At what pressure does CuAg2Sn (P3m1) have a mean nearest-neighbour distance of 2.709 Å, within 0.002 Å? r2SCAN runs in VASP are used to find out. The available settings are 0, 2, 4, 6 and 8 GPa, and nothing in between can be run.

Starting at 0 GPa yields 2.740 Å.
So far the result is too high, and pressure usually brings the atoms closer together. That points to 2 GPa, which gives 2.730 Å.
A straight line through the last two runs reaches the target near 6.2 GPa. The nearest available setting is 6 GPa, which gives 2.705 Å.
With the target bracketed by 2 GPa and 6 GPa, 4 GPa is tried next. Result: 2.717 Å.
The search ends without a match. Between the neighbouring settings 4 GPa and 6 GPa the target of 2.709 Å is crossed, yet both results miss the tolerance. 6 GPa comes closest, at 2.705 Å. Linear interpolation puts the target near 5.3 GPa.